## Which biaxial strain in the (110) plane gives PbO2 (rutile) the volume per atom we want?

At which biaxial strain in the (110) plane does the volume per atom of PbO2 (rutile) reach 15.017 Å³, within 0.020 Å³? I answer this with PBEsol calculations in SIESTA. You can choose among -0.5, 0, +0.5 and +1 %, since these are the settings at which runs can be done.

At +0.5 %, the first result is 14.888 Å³.

The current result is too low. I use the fact that stretching a crystal usually gives it more volume to choose the side, and run +1 %. The result is 15.009 Å³. That is within the tolerance, which ends the search.